Calculations with FLEUR at the WC level were carried out candidate by candidate to find which of 10 crystals that contain tantalum has a band gap of 1.9 eV within 0.1 eV. The geometries were taken from earlier relaxations performed with PBE.

The following table lists the mean atomic mass, already known, for each of the candidates.

| candidate | structure | mean atomic mass (u) |
|---|---|---|
| TaGa6W | C2/m | 97.9 |
| Sr2ScTaO6 | C2/m | 49.7 |
| TaCu3Te4 | P-43m | 110.2 |
| TaSi2 | P6_222 | 79.0 |
| Ta6AlSb | Pm-3 | 154.3 |
| Ta3NbC4 | P4/mmm | 85.5 |
| TaNbCN | Pmma | 75.0 |
| TaCu3S4 | P-43m | 62.5 |
| Ba2TaBiO6 | R-3 | 76.1 |
| TaCu3Se4 | P-43m | 85.9 |

Since earlier results for crystals that contain tantalum show that a higher mean atomic mass mostly goes with a smaller band gap, the candidates are chosen with this in mind.

A first calculation for TaCu3Se4 gives 1.6 eV. The value lies below the target, and the next candidate, TaSi2, has a lower mean atomic mass of 79.0 u. It yields 0.0 eV. The value for TaSi2 departs further from the target, against the expected trend, so the mean atomic mass is evidently not the only factor. With the result below the target, we turned to Sr2ScTaO6, whose mean atomic mass of 49.7 u is lower, and found 3.3 eV. On a linear estimate, the target should be met at a mean atomic mass near 62.1 u. TaCu3S4, with a mean atomic mass of 62.5 u, is the nearest of the remaining crystals and gives 1.9 eV. The search therefore ends with this crystal, which is the one that was sought.